### Matching a wanted bulk modulus within crystals of four elements

Goal: find, among 10 crystals of four elements, one with a bulk modulus of 198.10 GPa (±7.00 GPa). Each candidate is calculated in turn with MACE-MPA-0 in MACE. Earlier calculations give the volume per atom of each candidate:

| candidate | structure | volume per atom (Å³) |
|---|---|---|
| HfTiN2O | I4mm | 15.9 |
| La3Rh3SnSb2 | Amm2 | 23.3 |
| ScHfTaO6 | P4_2nm | 12.4 |
| MgGeSn2O6 | R3 | 12.7 |
| Ca3In3CdPb | R-3m | 29.1 |
| Ba3Zr2SnO9 | P-3m1 | 15.1 |
| Ga3In2As3P2 | Cm | 24.8 |
| AlGaAg2S4 | I-4 | 22.0 |
| ZrNb2MoN4 | P2/m | 11.1 |
| Si4Ge3CO16 | C2 | 14.2 |

Among crystals of four elements, those with a larger volume per atom have mostly had a lower bulk modulus in earlier results. That guides which candidate to try.

1. HfTiN2O goes first and gives a bulk modulus of 130.33 GPa.
2. As the value fell short of the target, ZrNb2MoN4, whose volume per atom is smaller at 11.1 Å³, was calculated next and gave 332.65 GPa.
3. Linear estimate: the target sits at a volume per atom near 14.3 Å³. Of the remaining candidates, Si4Ge3CO16 (14.2 Å³) is closest, giving 28.27 GPa.
4. By a linear estimate the target needs a volume per atom of about 12.5 Å³. I ran ScHfTaO6 (12.4 Å³), the nearest remaining, and got 201.21 GPa.

So this one matches 198.10 GPa, and the search ends here.